For Mg3HgTe2S2 (P3m1), we seek the thickness of a film with (11-20) faces at which the band gap equals 1.5 eV within 0.1 eV, using WC calculations in GPAW. These calculations start from structures that had already been relaxed with PBEsol. For reference, the available settings are 4.3, 6.5, 8.6 and 10.8 Å, and no others.

We begin at 4.3 Å, which gives 2.8 eV. A value above the target at the outermost setting leaves settings on one side only. The next, 8.6 Å, yields 1.8 eV. The target is still ahead in the same direction. A run at 10.8 Å gives 1.5 eV. That is close enough to the target of 1.5 eV, and the search stops here.